For Ga2SbAs (P3m1), the share of As replaced by P is varied until the density is 5.41 g/cm³ within 0.02 g/cm³. Each run is an r2SCAN calculation in VASP. We can run at 0, 33.3, 66.7 and 100 %, nothing in between.

First run at 33.3 % gives 5.27 g/cm³. Too low, with no direction known from one run. Second run at 66.7 %: 5.13 g/cm³. That step went the wrong way. The next run, at 0 % on the other side, gives 5.41 g/cm³. Close enough to 5.41 g/cm³, and the search stops here.